### Screening crystals of three elements for a prescribed band gap

We search 12 crystals of three elements for a band gap of 1.59 eV within 0.05 eV. The band gap of each candidate is calculated separately with B3LYP in PySCF. The crystal structures had been relaxed beforehand with a different method, PBE+D3(BJ).

The candidates and their known mean atomic masses are listed below.

| candidate | structure | mean atomic mass (u) |
|---|---|---|
| AlB3N4 | Pmm2 | 14.43 |
| WMoTe4 | P-6m2 | 131.70 |
| SnSeS | P2/m | 76.58 |
| In2TeSe | R3m | 109.05 |
| MoTeSe | R3m | 100.84 |
| Mo2TeS3 | P3m1 | 69.28 |
| MoSeS | P-6m2 | 68.99 |
| WMoS4 | P-6m2 | 68.01 |
| HfSeS | P2/m | 96.51 |
| Al2TeSe | R3m | 65.13 |
| InAuCl4 | C2/m | 75.60 |
| AlInS3 | Cm | 47.60 |

For crystals of three elements, earlier results link the mean atomic mass to the band gap. Those with a higher mean atomic mass mostly have a smaller band gap. The search makes use of this trend. The first candidate is AlB3N4, with a band gap of 4.55 eV. The value lies above the target. The next choice is MoTeSe, with a higher mean atomic mass of 100.84 u. It gives 1.47 eV. A linear estimate gives a mean atomic mass of about 97.47 u. Among the remaining candidates, HfSeS comes closest at 96.51 u. It gives 1.71 eV. By the search rule and the results so far, the wanted crystal should have a mean atomic mass from 96.51 u to 100.84 u. Among the untried candidates, none has a mean atomic mass in this range. The search therefore ends here. The closest result is 1.71 eV, obtained for HfSeS.